The target is a density of 7.79 g/cm³, with a tolerance of 0.20 g/cm³. We compute candidates from 12 crystals of three elements one after the other, using MACE-MPA-0 in MACE 0.3.16. The mean atomic mass is already known for every candidate. The table lists it:

| candidate | structure | mean atomic mass (u) |
|---|---|---|
| NbWSi4 | P2_1/m | 64.85 |
| AlH3Se3 | P2_12_12_1 | 38.13 |
| CoNi3Si8 | Cmmm | 38.31 |
| La5LuO9 | Cm | 67.57 |
| HfVMn | Imma | 94.79 |
| MgZn2Se3 | Immm | 65.33 |
| Al2FeB6 | C2/m | 19.41 |
| SmB5P | P4mm | 33.63 |
| BaNb2O6 | P4/mmm | 46.57 |
| MnFeNi6 | P4/mmm | 57.87 |
| PbZrO3 | Imma | 69.28 |
| CrBO3 | R-3c | 22.16 |

Earlier results for crystals of three elements show that those with a higher mean atomic mass mostly have a higher density. This guides the choice of the next candidate.

The search opens with AlH3Se3. Its density is 3.63 g/cm³. The result lies below the target. We move to a higher mean atomic mass and choose HfVMn (94.79 u), which yields 10.35 g/cm³. From a linear estimate through the last two points, the target lies at a mean atomic mass of about 73.21 u. PbZrO3, at 69.28 u, comes closest and returns 7.86 g/cm³. The value meets the target of 7.79 g/cm³ within the tolerance, so this crystal is the one we want.